## Lattice parameter a of ZrN (NiAs type) as a function of share of N replaced by P

The aim is to establish the share of N replaced by P for which the lattice parameter a of ZrN (NiAs type) lies within 0.01 Å of 3.25 Å. To this end, runs at several settings were made with PBEsol in VASP 6.6.1. Calculations can be performed only at the following settings: 0, 5.56, 12.5 and 25 %.

At 0 %, the starting point, the result is 3.17 Å. A value that is too low at the extreme setting used first confines the search to one side. Accordingly, the next run is made at 12.5 % and gives 3.23 Å. The previous step was in the correct direction but insufficient. Continuing to 25 % gives 3.25 Å. The result is thus close enough to the target, and the search is complete after three runs.

For reference, every run is collected below in the order of execution.

```
share replaced (%)  a (Å)
0                    3.17
12.5                 3.23
25                   3.25
```